Goal: a mean nearest-neighbour distance of 2.51 Å (within 0.01 Å) for AlAs (zinc blende), reached by changing the share of As replaced by Sb. Calculations were done with MACE-MPA-0 in MACE. Runs were only possible at 0, 25, 50, 75 and 100 %.

We started at 50 %, which gave 2.54 Å.

Because the value was too high and one run gave no direction, we made a second run at 0 %. It came out at 2.48 Å.

A linear estimate from the last two runs gave about 25 %. At 25 %, the nearest available setting, the result was 2.51 Å.

This was within the tolerance, so the search ended after three runs.

For reference, all runs are given below in the order in which they were performed.

| share replaced (%) | mean nearest-neighbour distance (Å) |
|---|---|
| 50 | 2.54 |
| 0 | 2.48 |
| 25 | 2.51 |